The goal is to find the pressure that brings the density of TaVS5 (Pm) to 5.29 g/cm³, with a tolerance of 0.03 g/cm³. Each run is a PBEsol calculation in GPAW. The available runs cover 0, 1.5, 3 and 6 GPa, and no other settings.

The first run, at 0 GPa, gives 4.65 g/cm³.
The current value is too low. We know that pressure raises the density. That points to 3 GPa as the next setting, and it gives 4.92 g/cm³.
A straight line through the last two runs reaches the target at about 7.1 GPa. The nearest available setting is 6 GPa, which gives 5.31 g/cm³.
That meets the target of 5.29 g/cm³ within the tolerance, and the search ends.

The table gives the complete set of runs described above, from first to last.

\begin{tabular}{lr}
\hline
pressure (GPa) & density (g/cm³) \\
\hline
0 & 4.65 \\
3 & 4.92 \\
6 & 5.31 \\
\hline
\end{tabular}